We search for the strain along [11-20] under uniaxial stress that brings the transverse strain of Sc2O3 (R3m) to 1.005 %. The tolerance is 0.100 %. All runs use CHGNet 0.3.0 in the chgnet package. Calculations can be done for -2.4, -1.2, +1.2 and +2.4 % and for no other setting.

We start at +2.4 %. The result is -0.987 %. So far the result is too low. Since a crystal that is stretched in one direction usually shrinks across it, the next run uses -1.2 %. The result is 0.514 %. By a linear estimate, the target lies at about -2.4 %. The next run is at -2.4 %, the nearest available setting. It yields 1.014 %. This is within the tolerance of the target, 1.005 %. The search ends here, after three runs.